A sequence of runs with PBEsol in VASP is carried out to identify the biaxial strain in the (001) plane at which the volume per atom of Ag3Sb (Pmm2) equals 19.01 Å³ within 0.01 Å³. The settings considered here are restricted to 0, +0.5, +1 and +1.5 %.

Starting at 0 %, the calculation gives 18.88 Å³. It is known that stretching a crystal usually gives it more volume. With the current value too low, the calculation was therefore repeated at +0.5 %, which yielded 18.94 Å³. From a straight line through the two most recent results, the target is expected at about +1.08 %. The run is made at +1 %, the nearest available setting, and gives 19.00 Å³. The result is therefore sufficiently close to the target of 19.01 Å³, and no further runs were needed.